For HfSnO4 (P2_1/m), the biaxial strain in the (010) plane was sought at which the calculated strain normal to the plane equals 0.590 % within 0.080 %. All runs used PBEsol in VASP 6.6.1. Runs are restricted to -1, -0.5, +0.5 and +1 %.

The search begins at +1 %, where the result is -0.767 %. It is known that a crystal that is stretched in a plane usually gets thinner across it. With the current value too low, +0.5 % is chosen next and yields -0.387 %. A straight line through the last two runs reaches the target at about -0.79 %. The nearest available setting is -1 %, which gives 0.797 %. With the target enclosed by the values at -1 % and +0.5 %, an intermediate setting, -0.5 %, is chosen, yielding 0.392 %. Between the adjacent settings -1 % and -0.5 % the results enclose 0.590 % without either lying within the tolerance. A linear estimate between them gives about -0.74 %. The closest of the computed results is 0.392 %, obtained for -0.5 %.